**Adjusting pressure to reach a target lattice parameter a for InN (wurtzite)**

This section determines the pressure for which the lattice parameter a of InN (wurtzite) is 3.555 Å within 0.002 Å. All runs use TPSS in VASP 6.6.1. Runs are available at 0, 1.5, 3 and 4.5 GPa and at no intermediate or further settings.

The first calculation is done at 0 GPa and gives 3.580 Å.

The result so far is too high. Since pressure usually shortens the lattice parameters, the next run used 3 GPa, which gave 3.554 Å. Since this is close enough to 3.555 Å, the search is complete.